## Tuning the mean nearest-neighbour distance of SiGe (R3m) through the biaxial strain in the (0001) plane

Target: a mean nearest-neighbour distance of 2.4319 Å for SiGe (R3m), within 0.0010 Å. The biaxial strain in the (0001) plane is varied in PBE runs with CP2K. Runs are possible only at 0, +0.8, +1.6 and +2.4 %.

The search starts at 0 %, which gives 2.4088 Å.

The value so far is too low. Since stretching a crystal usually moves its atoms apart, the next run uses +0.8 %, which gives 2.4164 Å.

From the last two runs, a straight line points to about +2.43 %. Running at the nearest setting, +2.4 %, gives 2.4316 Å.

This is within tolerance of the target, so the search ends.